We have 8 crystals of space group P6_3/mmc. We want one whose maximum zone-centre phonon frequency without LO shift is 196.5 cm⁻¹, give or take 20.0 cm⁻¹. Candidates are calculated one by one with PET-OMat-S in UPET 0.3.1. From earlier calculations we have the volume per atom of all candidates. The table lists them.

\begin{tabular}{lr}
\hline
candidate & volume per atom (Å³) \\
\hline
Ti2AlC & 14.00 \\
TaRuN2 & 10.37 \\
CrFeGe & 13.09 \\
Pd & 15.36 \\
Ti4MoN3 & 11.44 \\
Fe3GeC2 & 9.82 \\
V3AlC2 & 11.08 \\
CsCuI3 & 38.76 \\
\hline
\end{tabular}

Among crystals of space group P6_3/mmc, a larger volume per atom mostly goes with a lower maximum zone-centre phonon frequency without LO shift. We use this to choose the next candidate. We begin with Ti2AlC. It gives 649.5 cm⁻¹. The result is above the target. We move to CsCuI3, with a larger volume per atom of 38.76 Å³. Its result is 118.2 cm⁻¹. Too low. The next candidate should have a smaller volume per atom. We take Pd (15.36 Å³), which gives 209.3 cm⁻¹. This is the crystal we were looking for.